Among 11 cadmium-doped crystals, we seek one whose change in volume per atom is 1.135 %, to within 0.100 %. Runs in the unnamed code with PBEsol give the change in volume per atom candidate by candidate.

The distance to the site's neighbours of each candidate is known from earlier calculations and appears below.

```
candidate	crystal structure	defect	mean distance to neighbours (Å)
YGaO3	P6_3cm	Cd-doped, cell of 30 atoms	2.18
TiAlCo2	Heusler	Cd-doped, cell of 32 atoms	2.59
CaPbH4	Pmn2_1	Cd-doped, cell of 24 atoms	2.46
ZnGeO3	R3c	Cd-doped, cell of 40 atoms	2.10
Ga2InN3	Cm	Cd-doped, cell of 24 atoms	2.18
InAlSb2	R3m	Cd-doped, cell of 28 atoms	2.75
MgHg3Te4	I-42m	Cd-doped, cell of 32 atoms	2.81
InAgO2	R-3m	Cd-doped, cell of 28 atoms	2.28
GaIn3Te4	P-1	Cd-doped, cell of 32 atoms	3.02
AlGaAg2S4	I-4	Cd-doped, cell of 40 atoms	2.49
BaSi2	Pnma	Cd-doped, cell of 24 atoms	2.87
```

Earlier results for cadmium-doped crystals show a trend: as the distance to the site's neighbours grows, the change in volume per atom mostly falls. This trend steers the choice of the next candidate.

The first calculation treats Cd-doped CaPbH4 and yields 2.201 %. That is too high, so the next candidate has a larger distance to the site's neighbours: Cd-doped MgHg3Te4, at 2.81 Å. It gives -0.118 %. A linear estimate points to a distance to the site's neighbours of roughly 2.62 Å. The closest remaining candidate is Cd-doped TiAlCo2, with 2.59 Å. It yields 1.164 %. The value falls within the tolerance, which makes this the crystal the search looks for.